The aim is to find which of 15 crystals that contain tin has a volume per atom of 29.3 Å³ to within 0.7 Å³. Candidates are taken one at a time and calculated with PBE in CP2K.

We start from the known mean atomic mass of each candidate, listed here.

| candidate | structure | mean atomic mass (u) |
|---|---|---|
| CaZrAu2Sn2 | R3m | 127.11 |
| SnPbP2 | P2/m | 96.96 |
| Zn3SnO4 | Cm | 47.36 |
| BaSr2Sn3O9 | P-3m1 | 54.18 |
| SnSb2Te2S2 | I-4m2 | 97.36 |
| ZrGe2SnO8 | Cmmm | 40.27 |
| Hf2CoCuSn2 | P3m1 | 119.48 |
| SnO2 | I4_1/amd | 50.24 |
| ScTaSn2O6 | P4/mmm | 55.93 |
| Si3Sn | C2/m | 50.74 |
| HfTi2SnS8 | C2/m | 54.12 |
| Sr3Hf2SnO9 | P4/mmm | 58.84 |
| NiAuSn2 | P-3m1 | 123.27 |
| TiSn3O8 | R-3 | 44.33 |
| CaSnO2 | R3m | 47.70 |

In crystals that contain tin, as earlier results show, the volume per atom is mostly larger when the mean atomic mass is higher. This served as our guide in the search.

Our first candidate, Si3Sn, gives a volume per atom of 23.8 Å³. Since the value is too low, the next choice is SnPbP2, with a higher mean atomic mass of 96.96 u. Its result is 28.5 Å³. A linear estimate from the last two results gives a mean atomic mass of about 104.83 u. The closest remaining candidate is SnSb2Te2S2, at 97.36 u. It gives 29.4 Å³. This is within the tolerance of the target value, so this crystal is the one we wanted and no further candidates need to be checked.